For Tc (hcp), we look for the pressure at which the volume per atom comes to 13.716 Å³, allowing 0.040 Å³ either way. We use PBEsol in ABINIT for each calculation. The available settings are 0, 5, 10 and 20 GPa, and runs can only be done at these values.

The calculation at 20 GPa comes first and gives 13.255 Å³.

So far the value is too low. Here some physics helps: pressure lowers the volume per atom. Following that, we try 5 GPa and get 13.788 Å³.

Between 5 GPa and 20 GPa the value passes the target, so we run at 10 GPa next and get 13.598 Å³.

The settings 5 GPa and 10 GPa are neighbours, and the target of 13.716 Å³ lies between their results, but neither result is within the tolerance. The closest is 5 GPa, with 13.788 Å³. A straight line between the two results reaches the target at about 6.9 GPa.

Below you will find all of the runs above, listed in the order in which they were done.

| pressure (GPa) | volume per atom (Å³) |
|---|---|
| 20 | 13.255 |
| 5 | 13.788 |
| 10 | 13.598 |